The Poisson's ratio of ZrC (rock salt) is to be brought to 0.217, with a tolerance of 0.001, by varying the share of Zr replaced by Hf. All values are obtained from PET-OMAD-S calculations in UPET. The settings at which a calculation may be performed are restricted to 0, 25, 50, 75 and 100 %.

The search is begun at 50 %, where 0.231 is found. A value above the target is obtained, and a second point is needed to see the trend. At 25 %, the result is 0.238. The change went the wrong way, and the search is turned around. At 75 %, a value of 0.221 is found. The last step went in the right direction but not far enough, so the setting is moved further, to 100 %. This gives 0.215. The target 0.217 lies between the results for the neighbouring settings 75 % and 100 %, but neither result falls within the tolerance. The closest is obtained with 100 %, namely 0.215. A straight line between the two results reaches the target at about 92 %.